Which of 14 crystals of space group Pmm2 that contain phosphorus has a band gap of 1.0 eV, within 0.1 eV? Calculations with HSE06@PBE in GPAW, one candidate at a time, can find out. Before these calculations, the crystal structures had been relaxed with PBEsol. The table below lists the mean atomic mass of each candidate, known beforehand.

| candidate | mean atomic mass (u) |
|---|---|
| Ga3SbAsP | 72.8 |
| Al2InBP4 | 37.9 |
| GaInAsP | 72.6 |
| AlGa3SbP3 | 56.4 |
| Ga2In2AsP3 | 67.1 |
| AlGa3SbAsP2 | 61.8 |
| Al3InAs2P2 | 50.9 |
| AlGa3P4 | 45.0 |
| Ga3InP4 | 56.0 |
| Al5InP6 | 36.3 |
| AlTlAsP | 84.3 |
| Al4AsP3 | 34.5 |
| Al2In4As3P3 | 69.2 |
| Ga3As2P | 65.0 |

A useful pattern holds for crystals of space group Pmm2 that contain phosphorus in earlier results: a higher mean atomic mass mostly comes with a smaller band gap.

1. The search starts with AlGa3SbAsP2, which gives 1.2 eV.
2. Too high, then. Next is Ga2In2AsP3, whose mean atomic mass of 67.1 u is higher, and it yields 1.3 eV.
3. With Ga2In2AsP3, the value drifts away from the target despite the rule of thumb. So mean atomic mass is only part of the picture, and the search carries on. Since the value is above the target, Ga3SbAsP follows, its mean atomic mass of 72.8 u being higher. It returns 0.9 eV.

That matches the target of 1.0 eV, so this crystal is the one sought.